For MnFe2Ni9 (P-3m1), the biaxial strain in the (0001) plane is sought at which the density equals 8.482 g/cm³ to within 0.030 g/cm³. The runs use PET-OMat-S in UPET. Calculations can be done at 0, +1.5, +3 and +4.5 % and at no other setting.

At 0 %, the first run gives 8.659 g/cm³. It is known that stretching a crystal usually lowers its density. With the current value too high, the search continues at +1.5 %, which yields 8.472 g/cm³. This is within the tolerance, and the search ends.